## Search among crystals of two elements for a set Debye temperature

The task is to find a Debye temperature of 1099.17 K, within 30.00 K, among 9 crystals of two elements. Candidates are calculated one at a time using LDA in VASP 6.6.1.

The known mean atomic mass of all candidates is listed in the following table.

```json
[
  {"candidate": "RuSi (P2_13)", "mean atomic mass (u)": 64.6},
  {"candidate": "MnMo (CsCl type)", "mean atomic mass (u)": 75.4},
  {"candidate": "SiC (wurtzite)", "mean atomic mass (u)": 20.0},
  {"candidate": "Ag3Hg (Cu3Au type)", "mean atomic mass (u)": 131.1},
  {"candidate": "AlAs (Pa-3)", "mean atomic mass (u)": 51.0},
  {"candidate": "AlCo3 (Cu3Au type)", "mean atomic mass (u)": 50.9},
  {"candidate": "RuAs2 (Pnnm)", "mean atomic mass (u)": 83.6},
  {"candidate": "Na2S (antifluorite)", "mean atomic mass (u)": 26.0},
  {"candidate": "BP (wurtzite)", "mean atomic mass (u)": 20.9}
]
```

Earlier results for crystals of two elements show that those with a higher mean atomic mass mostly have a lower Debye temperature. This guides the choice of candidates.

The first candidate is Ag3Hg, and its Debye temperature comes out as 201.97 K. Since the value is below the target, we turn to Na2S, with a lower mean atomic mass of 26.0 u. It returns 377.15 K. The value is short of the target, so we pick SiC, whose mean atomic mass is lower at 20.0 u. The calculation gives 1152.77 K. Since the value is above the target, we turn to BP, with a higher mean atomic mass of 20.9 u. It returns 1078.89 K. BP meets the target with 1078.89 K, after four runs.